Finding the biaxial strain in the (0001) plane that gives AlTlSeS (R3m) a chosen volume per atom

We want to find the biaxial strain in the (0001) plane at which AlTlSeS (R3m) has a volume per atom of 23.30 Å³, give or take 0.03 Å³. To do so, we run calculations with PET-OMat-S in UPET 0.3.1. Only the following settings can be computed: 0, +0.75, +1.5 and +2.25 %.

The first run, at 0 %, gives 22.84 Å³.

It is known that stretching a crystal usually gives it more volume. Because the result obtained so far is too low, the next run uses +1.5 %, and it yields 23.29 Å³. That result lies within the tolerance, and the search ends here, after two runs.